The question addressed by these r2SCAN calculations in the unnamed plane-wave code is at which uniaxial strain along z the energy above the undeformed crystal of ZnS (zinc blende) equals 4.2 meV/atom, within a tolerance of 0.3 meV/atom. Runs can be performed at -3, -2.5, -2, -1.5, -1 and -0.5 %, and at no settings in between.

The first run, at -3 %, gives 6.0 meV/atom. At this point the result is too high. It is known that the energy rises as the crystal is deformed further. This points the search toward -2.5 %, where the value is 4.2 meV/atom. The value is close enough to the target, and the search ends after two runs.